**The density of crystals that contain sodium and the closest match to a target**

A density of 1.946 g/cm³, within 0.200 g/cm³, is the target for a search among 12 crystals that contain sodium. The calculations use PBE in VASP 6.6.1, one candidate after another. Known values of the mean atomic mass for all candidates:

```
candidate         structure  mean atomic mass (u)
NaF                    Fdd2                    21
NaCa2           cubic Laves                    34
KNaBe3                 P4mm                    18
NaRuS3     cubic perovskite                    44
NaTa3O2              P4/mmm                   100
NaLuSbH              P4/mmm                    80
NaCl                  P-62m                    29
NaSr                    P-1                    55
Na3RuOs               Pm-3m                    72
NaAl2Rh3             P6/mmm                    64
Na2ZrO2                R-3m                    34
Na2SrO2              P2_1/m                    33
```

For crystals that contain sodium, earlier results link a higher mean atomic mass to a higher density in most cases. The choice of the next candidate follows this trend.

The first candidate is NaLuSbH, with a density of 5.406 g/cm³. The result is too high. A crystal with a lower mean atomic mass follows, NaSr at 55 u, and gives 1.888 g/cm³. This is the crystal that was looked for, and the search stops here.